At what biaxial strain in the (100) plane is the density of TaW (Cmmm) equal to 18.11 g/cm³, within 0.03 g/cm³? We answer with PBE runs in CP2K. We may compute the crystal at -3.6, -2.4, -1.2 and 0 % and at no other setting.

At 0 %, the first run gives 17.89 g/cm³. The value is too low. We know that stretching a crystal usually lowers its density, so -2.4 % is the setting to try, and it yields 18.33 g/cm³. A linear estimate gives about -1.2 %. The nearest setting that can be run is -1.2 %. It gives 18.10 g/cm³. This matches 18.11 g/cm³ within the tolerance, which ends the search.

The runs are listed below in the order in which they were made.

| strain (%) | density (g/cm³) |
|---|---|
| 0 | 17.89 |
| -2.4 | 18.33 |
| -1.2 | 18.10 |